For ZrHfMo4N6 (P-3m1), the strain along [0001] under uniaxial stress is sought at which the mean nearest-neighbour distance equals 2.1724 Å to within 0.0008 Å. The runs use PBEsol in VASP 6.6.1. Calculations can be done at -3, -2, -1 and 0 % and at no other setting.

At 0 %, the first run gives 2.1830 Å.

It is known that stretching a crystal usually moves its atoms apart. With the current value too high, the search continues at -2 %, which yields 2.1748 Å.

By a linear estimate from the last two runs, the target lies at about -2.6 %. The next run is at -3 %, the nearest available setting, and gives 2.1709 Å.

The search ends without a setting within the tolerance. Between -3 % and -2 %, which are adjacent, the result crosses 2.1724 Å, and -3 % comes closest with 2.1709 Å. Interpolating linearly between them gives roughly -2.6 %.